The question: at which biaxial strain in the (001) plane does the mean nearest-neighbour distance of Y2CdS4 (spinel) reach 2.586 Å, within 0.001 Å? Calculations with PBEsol in VASP 6.6.1 answer it. Only the settings -0.5, 0, +0.5 and +1 % are open to us.

The first run, at 0 %, gives 2.590 Å. At this point the value is too high. A known fact helps here: stretching a crystal usually moves its atoms apart. It points the search toward −0.5 %. The value for −0.5 % is 2.586 Å. This falls within the tolerance. No further runs are needed.